The target is a longitudinal speed of sound of 4.95 km/s, with a tolerance of 0.04 km/s, among 9 crystals of space group P2/m. Each candidate is calculated separately with SevenNet-l3i5 in SevenNet 0.13.0.

The table lists the volume per atom for each candidate, as obtained in earlier calculations.

```
candidate     volume per atom (Å³)
FeCo2Ni                     11.179
Co2NiCu                     11.160
LaLuF6                      15.887
FeCo2Pd                     12.558
CoNi4Ru3                    11.991
Al2RhRu                     13.482
Al7Co3Ni2Pt2                12.652
TaNbMo2                     16.985
FeCo2Pt                     12.622
```

The choice follows a trend seen in earlier results for crystals of space group P2/m: those with a larger volume per atom mostly have a lower longitudinal speed of sound.

The first candidate is FeCo2Pt, with a longitudinal speed of sound of 5.15 km/s. To bring the value down, the next candidate has a larger volume per atom: Al2RhRu (13.482 Å³). The result is 6.16 km/s. This run on Al2RhRu did not follow the expected trend, so the volume per atom is not the only thing that counts. The search continues. To bring the value down, the next candidate has a larger volume per atom: TaNbMo2 (16.985 Å³). The result is 4.97 km/s. That matches the target within the tolerance, so the search stops with this crystal.